For AlGa3In4N8 (P3m1), we search for the biaxial strain in the (11-20) plane that brings the mean nearest-neighbour distance to 2.0016 Å, accepting any result within 0.0007 Å. All runs use r2SCAN in VASP. Runs are available at -1.5, -1, -0.5 and 0 % and at no other settings.

A first calculation at 0 % returns 2.0115 Å. The value obtained so far is too high. Since stretching a crystal usually moves its atoms apart, the next run uses -1 %, which gives 2.0019 Å. With this result inside the tolerance, we stop after two runs.